## Search over biaxial strain in the (0001) plane for the minimum direct gap of NaTaN2 (R-3m)

Which biaxial strain in the (0001) plane brings the minimum direct gap of NaTaN2 (R-3m) to 1.728 eV, within 0.009 eV? PBEsol calculations in VASP are made at several settings to find out. The available settings are limited to 0, +1.5, +3 and +4.5 %.

At 0 %, the first result is 1.853 eV.

The starting setting lay at the limit of the range, and its value exceeded the target. All remaining candidates lay on one side of it. +1.5 % was tried next and gave 1.795 eV.

A straight line through the last two runs reaches the target at about +3.2 %. The nearest available setting, +3 %, gives 1.733 eV.

The value is close enough to the target, so no further run is needed. The search took three runs.

All runs are listed below in the order in which they were carried out.

```
strain (%)  minimum direct gap (eV)
0                             1.853
1.5                           1.795
3                             1.733
```